Which of 12 crystals that contain bromine has a bulk modulus of 47.00 GPa, within 1.00 GPa? The bulk modulus is calculated with PBE+D3(BJ) in the unnamed code, one candidate at a time. Earlier calculations give the volume per atom of each candidate, listed below.

<table>
<tr><th>candidate</th><th>structure</th><th>volume per atom (Å³)</th></tr>
<tr><td>Sc2Br3F3</td><td>R3</td><td>23.12</td></tr>
<tr><td>Be2IBr3</td><td>Cm</td><td>28.58</td></tr>
<tr><td>Ti2BrN2Cl</td><td>Pmm2</td><td>17.31</td></tr>
<tr><td>Nb2Br7Cl</td><td>Cm</td><td>28.32</td></tr>
<tr><td>ZnCd3Br2Cl6</td><td>P3m1</td><td>25.09</td></tr>
<tr><td>SrHgPBr</td><td>Pmm2</td><td>29.23</td></tr>
<tr><td>Nb2SeS3Br4</td><td>Cm</td><td>24.11</td></tr>
<tr><td>Au2IBr</td><td>Amm2</td><td>27.97</td></tr>
<tr><td>Nb2Br3Cl5</td><td>P1</td><td>26.25</td></tr>
<tr><td>TaNbBr5Cl3</td><td>P1</td><td>27.36</td></tr>
<tr><td>Cd3Br5Cl</td><td>Cm</td><td>28.52</td></tr>
<tr><td>CdBiBrO2</td><td>P2_1/m</td><td>20.22</td></tr>
</table>

Among crystals that contain bromine, a larger volume per atom has mostly gone with a lower bulk modulus in earlier results. The choice of the next candidate relies on this, within crystals that contain bromine only.

The search begins with ZnCd3Br2Cl6, whose bulk modulus comes out at 20.49 GPa.

This is too low, so a crystal with a smaller volume per atom is next: Ti2BrN2Cl, with 17.31 Å³. It gives 46.58 GPa.

This matches the target of 47.00 GPa within the tolerance, so the crystal is the one looked for.